Among 11 crystals that contain gallium, find one with an effective hole mass of 0.38 mₑ (tolerance 0.02 mₑ). Calculations: r2SCAN in the unnamed plane-wave code, one candidate per run. Earlier calculations give the minimum direct gap of each candidate:

| candidate | structure | minimum direct gap (eV) |
|---|---|---|
| AlGaInAs3 | P6_3mc | 0.588 |
| AlGa3P4 | P-43m | 1.943 |
| MgGaInTe4 | I-4 | 1.808 |
| MgAlGaSe4 | I-4 | 2.933 |
| Sc4GaN5 | I4/mmm | 0.550 |
| AlGaInAs3 | Imm2 | 0.965 |
| GaInO3 | P6_3/mmc | 2.460 |
| GaAlN2 | P-6m2 | 2.419 |
| Ga5InN6 | P3m1 | 1.187 |
| GaInS3 | R3c | 0.991 |
| YSc4GaN6 | Cmmm | 0.769 |

Among crystals that contain gallium, those with a larger minimum direct gap have mostly had a larger effective hole mass in earlier results. That guides which candidate to try. First candidate MgAlGaSe4, result 0.66 mₑ. Above the target. A smaller minimum direct gap is tried with GaInO3 (2.460 eV), which gives 1.60 mₑ. GaInO3 breaks the rule of thumb and moves away from the target. The minimum direct gap isn't everything. Since the value is too high, the next candidate is Sc4GaN5, whose minimum direct gap is smaller (0.550 eV). Result: 0.37 mₑ. It matches 0.38 mₑ, which ends the search after three runs.